At which biaxial strain in the (0001) plane does the mean nearest-neighbour distance of IrSe2 (CdI2 type) come to 2.498 Å, to within 0.001 Å? Calculations with rev-vdW-DF2 in CP2K are used to find out. Only the settings -1.2, 0, +1.2 and +2.4 % can be run.

Run 1 at 0 % gives 2.507 Å.

So far the value is too high. It is known that stretching a crystal usually moves its atoms apart. The next setting is therefore -1.2 %, which gives 2.499 Å.

The result is within the tolerance, so no further runs are needed. Total: two runs.